## Finding the right biaxial strain in the (100) plane for a chosen density in HfPdSe4 (P2/m)

The goal is a density of 7.16 g/cm³ for HfPdSe4 (P2/m), give or take 0.01 g/cm³. The question is what biaxial strain in the (100) plane gets there. We use rev-vdW-DF2 calculations in VASP to find out. Runs were possible at a fixed set of settings only. These were 0, +1, +2 and +3 %.

We start at 0 %. The result is 7.33 g/cm³. It is known that stretching a crystal usually lowers its density. With the value too high, the search turns to +1 %. The result there is 7.27 g/cm³. Fitting a straight line to the last two runs gives about +2.8 %. So the next run is at +3 %. It gives 7.16 g/cm³. The value is within the tolerance. No further runs are needed.